The goal is the share of Co replaced by Ir that brings the density of Co (hcp) to 13.04 g/cm³, within 0.60 g/cm³. We calculate with PBE in VASP. For this question, the data set offers runs at 0, 25, 50, 75 and 100 % and nowhere else.

At 0 %, the first calculation yields 9.05 g/cm³. A value that is too low at the outermost setting leaves only one direction open. The search therefore tries 25 % next and obtains 12.82 g/cm³. This lies within the tolerance, so the search stops.